**Strain along [010] under uniaxial stress needed for a target mean nearest-neighbour distance in Ga3AlN4 (Amm2)**

Target: mean nearest-neighbour distance of Ga3AlN4 (Amm2) at 1.9223 Å ± 0.0006 Å. Variable: strain along [010] under uniaxial stress. Method PBEsol, program VASP. Runs are available only at -1, 0, +1 and +2 %.

At 0 %: 1.9183 Å.

The result is too low, and stretching a crystal usually moves its atoms apart. That points to +1 %, which was run next and gives 1.9220 Å. The result is close enough to 1.9223 Å. Search ends.